**Finding the share of Br replaced by I that gives Cs2AgBiBr6 (Fm-3m) a chosen density**

The share of Br replaced by I is varied for Cs2AgBiBr6 (Fm-3m). The aim is a density of 4.983 g/cm³, with a tolerance of 0.007 g/cm³. VASP computes each run with r2SCAN. The available settings are 0, 33.3, 66.7, 83.3 and 100 %. No others can be used.

We start at 66.7 %. The result is 4.950 g/cm³.
This is too low. One run does not show which way to go. A second run at 0 % gives 4.838 g/cm³.
The linear estimate from the last two runs is about 86 %. We run the nearest setting, 83.3 %. The result is 4.967 g/cm³.
A linear estimate puts the target at about 94 %. The closest setting we can use is 100 %. This yields 4.986 g/cm³.
That lies within the tolerance. The search took four runs.